Our question concerns Rh (fcc): what share of Rh replaced by Cu brings its mean nearest-neighbour distance to 2.57 Å, give or take 0.01 Å? To find out, we run PET-OMAD-S calculations in UPET. Keep in mind that runs are available only at 0, 25, 50, 75 and 100 %, so the answer has to be one of these values.

As a starting point we take 100 %, and the result is 2.52 Å. Run one took an extreme setting and fell short. Settings on one side are all that is left. Trying 50 % gives 2.61 Å. The linear estimate based on the last two runs is about 72 %. Since 75 % is the nearest setting we have, we run there and find 2.57 Å. That is close enough to the target of 2.57 Å, and the search stops after three runs.